The question was which of 9 crystals of the NiAs type had a maximum zone-centre phonon frequency without LO shift of 622.78 cm⁻¹, within 6.00 cm⁻¹. It was answered by MACE-MPA-0 calculations in MACE, one candidate after another. Values of the bulk modulus were available from earlier calculations for all candidates. They are collected in the table below.

```
candidate  bulk modulus (GPa)
TaN                       340
NiSb                      109
CoCu                      170
PtBi                      101
PtSb                      120
PdSb                      101
SmY                        41
NiS                       135
SmGd                       40
```

Candidates were chosen using a trend seen in earlier results for crystals of the NiAs type, where a higher bulk modulus mostly came with a higher maximum zone-centre phonon frequency without LO shift.

The search began with PtSb, whose maximum zone-centre phonon frequency without LO shift came out as 156.49 cm⁻¹.

The value fell short of the target, so the search moved to a higher bulk modulus, taking TaN (340 GPa). It gave 622.27 cm⁻¹.

With this, the crystal matching 622.78 cm⁻¹ had been found, after two runs.